Which of 12 crystals of space group P6_3mc has an effective hole mass of 0.284 mₑ, to within 0.050 mₑ? The effective hole mass is calculated with PBE in VASP, one candidate at a time.

From earlier calculations, the band gap of each candidate is already known, as listed below.

<table>
<tr><th>candidate</th><th>band gap (eV)</th></tr>
<tr><td>MnZn4S5</td><td>0.49</td></tr>
<tr><td>ScAuC</td><td>0.31</td></tr>
<tr><td>MgSe</td><td>2.55</td></tr>
<tr><td>ScGa2N3</td><td>2.08</td></tr>
<tr><td>MgO</td><td>3.46</td></tr>
<tr><td>In2BN3</td><td>0.30</td></tr>
<tr><td>MgS</td><td>3.36</td></tr>
<tr><td>GeSnC2</td><td>1.21</td></tr>
<tr><td>ZnTe</td><td>1.07</td></tr>
<tr><td>Li6MgO4</td><td>4.34</td></tr>
<tr><td>MgTe</td><td>2.34</td></tr>
<tr><td>Mg2Sn3O8</td><td>1.96</td></tr>
</table>

We are guided by earlier results for crystals of space group P6_3mc: within this group, a larger band gap mostly goes with a larger effective hole mass. We begin with In2BN3, and its effective hole mass is found to be 0.143 mₑ. To bring the value up, we move to MnZn4S5, whose band gap of 0.49 eV is larger. Its result is 0.705 mₑ. To bring the value down, we move to ScAuC, whose band gap of 0.31 eV is smaller. Its result is 0.285 mₑ. So this is the crystal we were seeking, and no further candidates need be examined.